**Finding the share of Hf replaced by Zr that gives Ba2CaHf3O9 (Amm2) a chosen density**

The task is to find the share of Hf replaced by Zr at which Ba2CaHf3O9 (Amm2) has a density of 5.6 g/cm³, within 0.1 g/cm³. The calculations use PBEsol in SIESTA 5.4.2. The available settings are limited to 0, 33.3, 66.7 and 100 %.

At 66.7 %, the first calculation gives 6.3 g/cm³. The result lies above the target. The direction is not yet known from a single run. A second run at 0 % gives 7.8 g/cm³. A linear estimate from the last two runs puts the target at about 98 %. The closest setting on offer is 100 %. It gives 5.6 g/cm³. This lies within the tolerance. The search ends after three runs.